The aim is to find, among 9 crystals of space group P-3m1, one with a volume per atom of 25.21 Å³, within 0.40 Å³. Candidates are calculated one at a time with PBE+D3(BJ) in VASP.

The table lists the mean atomic mass of each candidate, which is already known.

```
candidate,mean atomic mass (u)
Ta4WS8,89.5
GaAuSeS,94.4
Pd3P2S8,49.1
In4Se3S,91.0
ZrVS4,45.1
Li2MgO2,14.0
LiV3Se6,63.4
AlBAs2,46.9
Ga4PbTe7,114.9
```

The choice is guided by earlier results for crystals of space group P-3m1: those with a higher mean atomic mass mostly have a larger volume per atom.

The search begins with Ta4WS8, which gives 17.17 Å³.

Ga4PbTe7 follows, as its mean atomic mass of 114.9 u is higher and the last result was too low. The result is 26.90 Å³.

GaAuSeS follows, as its mean atomic mass of 94.4 u is lower and the last result was too high. The result is 21.03 Å³.

Across three runs, the search did not find the wanted crystal. Going by the results and the guiding rule, its mean atomic mass ought to be between 94.4 u and 114.9 u. None of the untried candidates is in that range. The closest result came from Ga4PbTe7, at 26.90 Å³.